Finding the pressure that gives Al2GaCu2 (P3m1) a chosen lattice parameter c

Problem: find the pressure for which the calculated lattice parameter c of Al2GaCu2 (P3m1) lies within 0.005 Å of 4.939 Å. Method: PBEsol, in Quantum ESPRESSO 7.5. Only the following settings are available for runs: 0, 2, 4, 6 and 8 GPa.

The first run, at 0 GPa, gives 4.966 Å. Here pressure usually shortens the lattice parameters. With the value so far too high, that places the next run at 4 GPa, and the result there is 4.911 Å. If the value changes linearly, the target lies at about 2.0 GPa. So we take 2 GPa, the nearest setting, and find 4.936 Å. We have reached the target of 4.939 Å within the tolerance, which ends the search.